I want to know at what strain along [001] under uniaxial stress the band gap of Al2Ga3AsP4 (Cm) comes to 1.27 eV, within 0.01 eV, and I determine this from PBEsol calculations run in VASP 6.6.1. My runs are limited to 0, +1, +2 and +3 %.

My first setting was 0 %, which gives 1.34 eV. The first run was at the end of the setting range, and its value was too high. With only one direction left, I moved to +1 %, which gave 1.31 eV. The straight line through the last two results meets the target at about +2.3 %. At +2 %, the closest setting, the result is 1.27 eV. This value is acceptable, and I stopped the search.